Which share of Ni replaced by Pd gives Ni2CuSn (Heusler) a volume per atom of 15.498 Å³, within 0.100 Å³? Runs with MACE-MPA-0 in MACE settle this. Only 0, 25, 50, 87.5 and 100 % may be used as settings for the runs.

Starting at 0 %, the calculation gives 13.330 Å³. Since the first run was already at an end of the range and came out too low, all remaining settings lie on one side. 50 % is next and gives 14.642 Å³. Linearly, the target would lie at about 83 %. The closest setting available is 87.5 %. It gives 15.495 Å³. This is within the tolerance of the target, so the search ends here.

The runs described above are collected in the following table, in the order they were performed.

| share replaced (%) | volume per atom (Å³) |
|---|---|
| 0 | 13.330 |
| 50 | 14.642 |
| 87.5 | 15.495 |